Aim: to find the biaxial strain in its plane at which the work function of Nb2VMo3S12 (single layer) reaches 6.080 eV, within 0.008 eV. Method: PBEsol calculations in VASP. Geometries were taken from a prior relaxation with PBE. The available settings are limited to -3, -1.5, 0, +1.5 and +3 %, and each run uses one of these.

Starting at -1.5 %, the calculation yields 5.991 eV.

Too low. To learn which direction raises it, the next run is at -3 %, which gives 5.966 eV.

The last two runs, joined by a straight line, place the target at about +3.8 %. At +3 %, the nearest setting available, the result is 6.127 eV.

A straight line through the last two runs reaches the target at about +1.2 %. The nearest available setting is +1.5 %, which gives 6.082 eV.

With this result inside the tolerance, the search is concluded.